**Searching crystals of three elements for a chosen band gap**

We ask which of 10 crystals of three elements has a band gap of 3.26 eV, within 0.10 eV. The band gap is calculated with HSE06@PBE in GPAW 26.7.0, one candidate at a time. Before these calculations, the crystal structures had been relaxed with PBE. The table below lists the mean atomic mass of each candidate, which is already known.

```
candidate         structure  mean atomic mass (u)
KSnI3      cubic perovskite                   108
Zn3Cd5Te8                Cm                   111
SrCaSn                 Pnma                    82
ZrPtSi         half-Heusler                   105
LaAgTe2                R-3m                   125
Ba2ZrS4              I4/mmm                    71
SiGe5N8                 I-4                    36
Al2GaN3                  Cm                    28
Na2SO                  P31m                    24
Ge2SnSe3               C2/m                    83
```

For crystals of three elements, earlier results indicate that the band gap is mostly smaller where the mean atomic mass is higher. This relation helps in choosing which candidate to try.

A first calculation on ZrPtSi yields 1.53 eV.

Being below the target, this result leads us to Ba2ZrS4, which has a lower mean atomic mass of 71 u. The calculation returns 1.72 eV.

This is too low, so a crystal with a lower mean atomic mass is chosen next: Al2GaN3, with a mean atomic mass of 28 u. It gives 4.47 eV.

From a linear estimate based on the last two results, the target should lie at a mean atomic mass near 47 u. The nearest remaining candidate, SiGe5N8 at 36 u, gives 3.41 eV.

After four runs, the search closes without finding the crystal it was looking for. Judging from the results and the guiding rule, that crystal should have a mean atomic mass somewhere between 36 u and 71 u, yet no remaining candidate lies in this interval. The nearest value obtained was 3.41 eV, for SiGe5N8.